**Selecting a crystal by Young's modulus from crystals of three elements**

A Young's modulus of 222 GPa, within 8 GPa, is the target for a search among 15 crystals of three elements. The calculations use MACE-MPA-0+D3(BJ) in MACE 0.3.16, one candidate after another.

The mean nearest-neighbour distance of each candidate is known from earlier calculations and is listed below.

```json
[
  {"candidate": "GaInSe2", "structure": "Pmn2_1", "mean nearest-neighbour distance (Å)": 2.5240},
  {"candidate": "CoIrSi2", "structure": "P2_1", "mean nearest-neighbour distance (Å)": 2.3387},
  {"candidate": "GeSn4Se10", "structure": "P-3m1", "mean nearest-neighbour distance (Å)": 2.6940},
  {"candidate": "Cd6Te5Se", "structure": "Cm", "mean nearest-neighbour distance (Å)": 2.7758},
  {"candidate": "Ga3TeSe2", "structure": "Cm", "mean nearest-neighbour distance (Å)": 2.4753},
  {"candidate": "CaZn3O4", "structure": "Amm2", "mean nearest-neighbour distance (Å)": 2.0146},
  {"candidate": "WSeS", "structure": "P-3m1", "mean nearest-neighbour distance (Å)": 2.4522},
  {"candidate": "Zn3Te2S", "structure": "Cmc2_1", "mean nearest-neighbour distance (Å)": 2.4402},
  {"candidate": "Zr3Se4S2", "structure": "C2/m", "mean nearest-neighbour distance (Å)": 2.6120},
  {"candidate": "MgZn4Te5", "structure": "R3m", "mean nearest-neighbour distance (Å)": 2.6623},
  {"candidate": "GaAlSb2", "structure": "Cm", "mean nearest-neighbour distance (Å)": 2.6505},
  {"candidate": "GeSn3Se8", "structure": "P2/m", "mean nearest-neighbour distance (Å)": 2.6644},
  {"candidate": "Zr3GeO8", "structure": "C2/m", "mean nearest-neighbour distance (Å)": 1.9956},
  {"candidate": "Sr2SiO4", "structure": "I4/mmm", "mean nearest-neighbour distance (Å)": 2.0397},
  {"candidate": "Yb2SO", "structure": "P4/mmm", "mean nearest-neighbour distance (Å)": 2.5720}
]
```

For crystals of three elements, earlier results link a larger mean nearest-neighbour distance to a lower Young's modulus in most cases. The choice of the next candidate follows this trend.

The first candidate is MgZn4Te5, with a Young's modulus of 47 GPa.

Since the value lies below the target, Sr2SiO4 is chosen next for its smaller mean nearest-neighbour distance of 2.0397 Å. It yields 215 GPa.

This is the crystal that was looked for, and the search stops here.